Looking for a crystal with a chosen transverse speed of sound among crystals of space group P3m1

Among 11 crystals of space group P3m1, I searched for the one whose transverse speed of sound is 2.70 km/s, with a tolerance of 0.06 km/s. I calculated the transverse speed of sound for each candidate in turn using r2SCAN in GPAW. From earlier calculations, I already knew the volume per atom of each candidate. These values are listed here:

```
candidate  volume per atom (Å³)
ZnCd2Te3                  32.71
AlGa2SbP2                 23.15
ZnCdHgS3                  23.59
NaLi5Sb2                  21.44
AlGaInP3                  22.20
SrAlGeH                   19.50
Al2SbAs                   26.09
AlGaInAs3                 24.67
ZnCdSeS                   23.90
Ga3SbP2                   23.10
AlGaInSb3                 30.93
```

Since earlier results for crystals of space group P3m1 show that a larger volume per atom mostly means a lower transverse speed of sound, I used the volume per atom to decide where to look next.

The first candidate I calculated was ZnCdSeS, and its transverse speed of sound came out as 2.10 km/s.

Because the result was too low, I looked for a smaller volume per atom and chose SrAlGeH at 19.50 Å³. I got 3.29 km/s.

Using the last two results for a linear estimate, I expected the target at a volume per atom of about 21.68 Å³. Among the remaining crystals, NaLi5Sb2 with 21.44 Å³ was the nearest, and its result was 2.72 km/s.

This crystal is the one I was looking for, so the search ended there.